# Searching crystals that contain tin for a target minimum direct gap

The question is which of 13 crystals that contain tin comes within 0.090 eV of a minimum direct gap of 3.111 eV. Calculations with LDA in SIESTA check one candidate at a time. Each candidate already has a calculated formation energy. The values are these:

| candidate | structure | formation energy (eV/atom) |
|---|---|---|
| BaZr2SnO6 | P4/mmm | -3.2521 |
| PtSn2S6 | P-3m1 | -0.5347 |
| Ba2ZrSnO6 | P4/mmm | -3.2386 |
| BaHf2SnO6 | Pmm2 | -3.4056 |
| CdSn5O6 | Cm | -1.5301 |
| Hg2SnPb2S5 | R3m | -0.4934 |
| SnPbP2 | P3m1 | 0.1590 |
| MgZnSn4O10 | Amm2 | -2.0802 |
| MgSnO3 | cubic perovskite | -1.7438 |
| MgSn2O3 | P4/nmm | -1.8688 |
| Tl4SnS4 | P-43m | -0.4081 |
| SiSnPbO6 | P2 | -1.5731 |
| Hf2SnPbO6 | P4/mmm | -2.8970 |

The choice follows a trend seen in earlier results for crystals that contain tin. Those with a higher formation energy mostly have a smaller minimum direct gap. The first calculation treats Ba2ZrSnO6 and yields 2.451 eV. The result stays under the target. The next candidate, BaHf2SnO6, has a lower formation energy (-3.4056 eV/atom) and gives 3.204 eV. The value is too high. Next comes BaZr2SnO6, with a higher formation energy of -3.2521 eV/atom, and it gives 3.093 eV. The candidate BaZr2SnO6 meets the target with 3.093 eV, after three runs.